The biaxial strain in the (001) plane is varied for ZrHfO4 (P-4m2). The aim is a density of 7.924 g/cm³, with a tolerance of 0.030 g/cm³. MACE computes each run with MACE-MPA-0+D3(BJ). The search is limited to the settings 0, +1.2, +2.4 and +3.6 %.

First run: at 0 %, the value is 8.167 g/cm³. The value so far is too high. We know that stretching a crystal usually lowers its density. The next setting is therefore +1.2 %. It gives 8.012 g/cm³. A straight line through the last two runs reaches the target at about +1.9 %. The nearest available setting is +2.4 %. It gives 7.856 g/cm³. Setting +1.2 % and setting +2.4 % sit next to each other. Their results enclose 7.924 g/cm³. Neither is within the tolerance. We report +2.4 %, which gives 7.856 g/cm³. The target would be reached at about +1.9 % by linear interpolation.